The question was at which biaxial strain in the (0001) plane the in-plane stress of CoTe (NiAs type) reaches -3.511 GPa, to within 0.300 GPa. I've tried to answer it with r2SCAN+SOC calculations in the unnamed plane-wave code. I should mention that I'm limited to -1.5, -0.75, +0.75 and +1.5 %, and runs at any other setting aren't possible.

At +0.75 %, the starting point, the result was 1.649 GPa.
Because more stretching needs more tensile stress, a value that is too high tells you which side of the range to search. I therefore went to -0.75 % and got -1.681 GPa.
A straight line through the last two runs reaches the target at about -1.57 %. The nearest available setting is -1.5 %, which gave -3.364 GPa.
That falls within the tolerance, so no further runs were needed.